**Finding the number of layers that gives Sn2SeS (Pmc2_1) a target band gap**

Aim: find the number of layers at which Sn2SeS (Pmc2_1) has a band gap of 1.196 eV, within 0.030 eV, using rev-vdW-DF2 in Quantum ESPRESSO. Calculations can be done at 1, 2, 3 and 4 layers and at no other settings.

The first run, at 3 layers, gives 0.712 eV. Too low. One run gives no direction, so the second is at 1 layer, giving 1.198 eV. The result is within tolerance, which ends the search after two runs.